This search looks for the pressure at which K5NaSe3 (P-62m) has a density of 2.4 g/cm³, within 0.1 g/cm³. Each run uses PBE in VASP 6.6.1. Runs are available only at 0, 1.5, 3 and 6 GPa.

The first run, at 0 GPa, gives 2.2 g/cm³.

The last result was too low. The next setting was chosen on the side indicated by a known effect. That effect is that pressure raises the density. With 1.5 GPa, the value is 2.5 g/cm³.

This is within the tolerance of the target, so the search stops.

By interpolation, the setting for exactly 2.4 g/cm³ is about 1.00 GPa.